What thickness of a film with (110) faces brings CdO (zinc blende) to the wanted mean nearest-neighbour distance

The task is to find the thickness of a film with (110) faces at which CdO (zinc blende) has a mean nearest-neighbour distance of 2.190 Å, to within 0.004 Å. The mean nearest-neighbour distance is calculated with PBE+D3 in SIESTA. Runs are possible at 3.6, 7.3, 10.9 and 14.6 Å and at no other setting.

The search begins with a run at 7.3 Å, which gives 2.163 Å. The value lies below the target, but from one run we cannot tell which way to move. A run at 3.6 Å gives 2.119 Å.

The last step went the wrong way, so the next run is at 14.6 Å, on the other side. It gives 2.191 Å. This is within the tolerance of the target, so the search ends here.